At what biaxial strain in the (0001) plane does the density of Na2CO3 (P6_3/mmc) reach 2.32 g/cm³, within 0.01 g/cm³? We answer this with PET-OMAD-S calculations in UPET 0.3.1. Runs are limited to 0, +1.5, +3 and +4.5 %, and no intermediate settings are available.

At 0 %, the starting point, the result is 2.38 g/cm³.

So far the value is too high. It is known that stretching a crystal usually lowers its density. The search therefore moves to +3 %, which gives 2.32 g/cm³.

This lies within the tolerance, and the search is complete after two runs in total.